The task is to identify, among 8 crystals of space group I-4m2, a crystal whose elastic constant C12 equals 34.86 GPa within 2.00 GPa. Calculations are performed with MACE-MPA-0+D3(BJ) in MACE 0.3.16 for one candidate at a time. For each candidate, the mean nearest-neighbour distance is already known from previous calculations, as the table shows.

```
candidate   mean nearest-neighbour distance (Å)
AlGa4Sb5                                  2.652
ScNbSiGeO8                                1.761
AlGa4P5                                   2.356
ZrGeO4                                    1.943
YNbSi2O8                                  1.731
Ga3AsP2                                   2.382
ScTaSi2O8                                 1.710
AlGa4As5                                  2.453
```

The choice of candidate follows a trend seen in earlier results for crystals of space group I-4m2: where the mean nearest-neighbour distance is larger, the elastic constant C12 is mostly lower.

For ScNbSiGeO8, with which the search opens, the result is 95.37 GPa. This is too high, so the next candidate should have a larger mean nearest-neighbour distance. We choose AlGa4As5, whose mean nearest-neighbour distance is 2.453 Å, and obtain 34.88 GPa. Since the value falls inside the tolerance, the search ends here with this crystal as the one sought.